Selecting from crystals of space group Cmm2 for a required maximum zone-centre phonon frequency without LO shift

Using GFN1-xTB in tblite 0.8.0, we calculate the maximum zone-centre phonon frequency without LO shift of 11 crystals of space group Cmm2 one after the other until one of them comes within 30 cm⁻¹ of 1193 cm⁻¹. The candidates and their mean nearest-neighbour distance, as known from earlier calculations, are these:

| candidate | mean nearest-neighbour distance (Å) |
|---|---|
| Si4GeSn3 | 2.48 |
| B2PN | 1.57 |
| B7SbN8 | 1.50 |
| Si7Ge | 2.42 |
| Si3Ge2PbC2 | 2.14 |
| In4As3P | 2.60 |
| Si5Sn2Pb | 2.50 |
| Si5Sn3 | 2.47 |
| Si5Ge3 | 2.44 |
| Si3Ge2SnC2 | 2.11 |
| Si5GeSn2 | 2.45 |

In crystals of space group Cmm2, as earlier results show, the maximum zone-centre phonon frequency without LO shift mostly decreases as the mean nearest-neighbour distance becomes larger. This served as our guide in the search. Our first candidate, Si3Ge2PbC2, gives a maximum zone-centre phonon frequency without LO shift of 729 cm⁻¹. The result is below the target. We therefore pick B2PN, whose mean nearest-neighbour distance is smaller at 1.57 Å, and obtain 1183 cm⁻¹. This is the crystal we were looking for, so the search ends here.